The following question is considered: at which biaxial strain in the (11-20) plane is a density of 9.766 g/cm³ obtained for HfTiMoN3 (P3m1), within 0.030 g/cm³? It is answered by calculations with PET-OMat-S in UPET 0.3.1. The settings open to calculation are restricted to -4.5, -3, -1.5 and 0 %.

A first calculation is made at 0 %, giving 9.583 g/cm³. The value obtained so far is too low. Since stretching a crystal usually lowers its density, the next run is made at −3 %, which gives 9.825 g/cm³. With the target enclosed by the runs at −3 % and 0 %, the intermediate setting −1.5 % is chosen next. It gives 9.686 g/cm³. Between −3 % and −1.5 %, which are adjacent among the available settings, the result passes through the target of 9.766 g/cm³. Neither setting, however, gives a value within the tolerance. The nearest value, 9.825 g/cm³, is found at −3 %, and a straight line between the two results meets the target at about −2.4 %.